Tuning the formation energy of Ga2O3 (C2/m) by varying the share of Ga replaced by Al

Which share of Ga replaced by Al brings the formation energy of Ga2O3 (C2/m) to −2.819 eV/atom within 0.060 eV/atom? MACE-MPA-0 runs in MACE decide it. Runs are possible only at 0, 25, 50, 75 and 100 %.

First run at 25 %: −2.302 eV/atom.

Too high. A second run at 75 % shows which way to go. It gives −2.859 eV/atom.

The target of −2.819 eV/atom is met within tolerance, so the search stops here.